### Search over share of Sn replaced by Pb for a target longitudinal speed of sound of CoSn2 (I4/mcm)

The aim is to find the share of Sn replaced by Pb at which CoSn2 (I4/mcm) has a longitudinal speed of sound of 3.40 km/s, within 0.05 km/s. Each run is a PBEsol calculation in the unnamed code. Runs are possible at 25, 50, 75 and 100 % only.

At 75 %, the result is 3.51 km/s. The value is too high, and a single point gives no direction. A second run at 25 % gives 4.18 km/s.

The direction was wrong. Going to the other side, at 100 %, gives 3.26 km/s. Result: no setting within tolerance. Best available is 75 % at 3.51 km/s. The target of 3.40 km/s falls between 75 % and 100 %, and a linear fit between them gives about 86 %.